Calculations with PET-OMat-S in UPET, one candidate at a time, are used to find which of 14 crystals with the zinc-blende structure has an elastic constant C12 of 84.0 GPa, within 7.0 GPa.

The table below lists the volume per atom for each candidate, taken from earlier calculations.

\begin{tabular}{lr}
\hline
candidate & volume per atom (Å³) \\
\hline
ZnSe & 23.636 \\
ZnO & 12.396 \\
WC & 12.987 \\
CuF & 14.283 \\
CdSe & 29.899 \\
CuBr & 23.178 \\
CuCl & 19.720 \\
ZrC & 16.515 \\
TaGe & 24.941 \\
NiN & 10.054 \\
AgI & 36.399 \\
AlN & 10.662 \\
NiSe & 18.840 \\
SnPb & 40.211 \\
\hline
\end{tabular}

For crystals with the zinc-blende structure, earlier results suggest that the elastic constant C12 tends to be lower when the volume per atom is larger. We let this guide the search.

For the first candidate, ZrC, we obtain an elastic constant C12 of 116.3 GPa. The result is above the target. The next candidate should have a larger volume per atom, so we take CuCl (19.720 Å³) and obtain 48.3 GPa. A straight line through the last two results puts the target at a volume per atom of about 18.037 Å³. Of the remaining crystals, NiSe comes nearest (18.840 Å³), and it gives 83.8 GPa. Since this crystal meets the target, the search is finished after three runs.